Calculations with r2SCAN in VASP, one candidate at a time, are to find which of 12 crystals of three elements has a density of 8.0 g/cm³ within 0.3 g/cm³. For all candidates, the mean atomic mass is known in advance:

| candidate | structure | mean atomic mass (u) |
|---|---|---|
| WSe3O12 | R-3 | 38 |
| Ti2TaAl6 | C222 | 49 |
| NbAgN2 | R-3m | 57 |
| Ga2Ge2O7 | C2/c | 36 |
| HfWSi | I4mm | 130 |
| NiPt3Si4 | Pm | 95 |
| ZrTiSe4 | R-3m | 76 |
| Si3GeC2 | Cmc2_1 | 30 |
| GeSn2Pb3 | P3m1 | 155 |
| Li3MgCd4 | P-4m2 | 62 |
| Zr2TiN | P6_3/mmc | 61 |
| Cu2AuSn | P4/mmm | 111 |

Among crystals of three elements, a higher mean atomic mass has mostly come with a higher density in earlier results, which guides the selection.

The search starts with NiPt3Si4, which gives 11.0 g/cm³.

Since the result is too high, Ti2TaAl6 is taken next, with its lower mean atomic mass of 49 u. It gives 4.9 g/cm³.

A straight line through the two latest results suggests a mean atomic mass near 72 u. The remaining crystal closest to it is ZrTiSe4 (76 u), with a result of 6.0 g/cm³.

After three runs, the search closes without a match. The guiding rule and the data gathered point to a mean atomic mass between 76 u and 95 u, but none of the remaining candidates lies there. The nearest value obtained was that of ZrTiSe4, at 6.0 g/cm³.